For SiGe (zinc blende), the biaxial strain in the (001) plane giving a minimum direct gap of 1.75 eV, to within 0.01 eV, was sought through a series of calculations with PBEsol in Quantum ESPRESSO. At no setting other than -1.5, -1, -0.5 and 0 % was a run possible.

A first calculation at 0 % yielded 1.64 eV. At the outermost setting, the first run had returned a value below the target. The search continued on the one remaining side with -0.5 %, which gave 1.68 eV. A linear estimate from the last two runs gave about -1.38 %, and the calculation was therefore made at -1.5 %, the nearest setting, yielding 1.75 eV. At -1.5 % the value of 1.75 eV met the target, and the search ended after three runs.